## Selecting a crystal from crystals of three elements by its elastic constant C13

This part of the report searches 9 crystals of three elements for one with an elastic constant C13 of 137 GPa, within 6 GPa, and the elastic constant C13 of each candidate is calculated in turn with SevenNet-l3i5 in SevenNet. The following table summarises the volume per atom of each candidate as known from earlier calculations.

| candidate | structure | volume per atom (Å³) |
|---|---|---|
| CoCuPt2 | I-4m2 | 13.7 |
| ZrCr3N4 | R-3m | 9.7 |
| Zr2HfN3 | I4/mmm | 12.1 |
| InFe6Si | R-3m | 12.5 |
| Sc2AlBi3 | P-6m2 | 28.0 |
| Sc2ZnAl | P4/mmm | 18.9 |
| LuTeF | R-3m | 23.5 |
| TiAlAs2 | P-4m2 | 24.3 |
| Mg3SiO5 | P4/nmm | 10.8 |

Earlier results for crystals of three elements show that those with a larger volume per atom mostly have a lower elastic constant C13, and this trend was used to guide the choice of candidates.

The search begins with Sc2ZnAl, for which the calculation gives 78 GPa.

The value is below the target, so the search moves to a candidate with a smaller volume per atom. This is Zr2HfN3, whose volume per atom is 12.1 Å³, and it gives 133 GPa.

With a result of 133 GPa, Zr2HfN3 meets the target of 137 GPa, and the search was completed in two runs.